The task is to pick, from 16 crystals of space group P6_3/mmc, a crystal whose density is 2.7 g/cm³, give or take 0.4 g/cm³. Each candidate is calculated in turn with SevenNet-l3i5, using SevenNet 0.13.0.

Before we start, it helps to look at the known mean atomic mass of each candidate, listed below.

| candidate | mean atomic mass (u) |
|---|---|
| Ru3W | 121.76 |
| CoRu2 | 87.02 |
| CoPtSi | 94.03 |
| NiAs | 66.81 |
| Ni3W2Si | 95.31 |
| CaClF | 31.51 |
| PdPt2 | 165.53 |
| InNiAu | 123.49 |
| Nd | 144.24 |
| GaN | 41.87 |
| Nb4AlN3 | 55.08 |
| Mn3Ge | 59.36 |
| Ti3AlC2 | 32.43 |
| Hf3Al3C5 | 61.50 |
| Ti3AlN2 | 33.10 |
| TiZn2 | 59.54 |

Earlier results for crystals of space group P6_3/mmc show that those with a higher mean atomic mass mostly have a higher density as well. We can use this to guide our choice among the candidates.

Our first choice is Ru3W, and the calculation gives 14.0 g/cm³. The result is above the target. Moving to a lower mean atomic mass leads to CaClF, whose mean atomic mass is 31.51 u. The calculation gives 2.8 g/cm³. This falls within the tolerance, so the search is complete after two runs, and this crystal is our answer.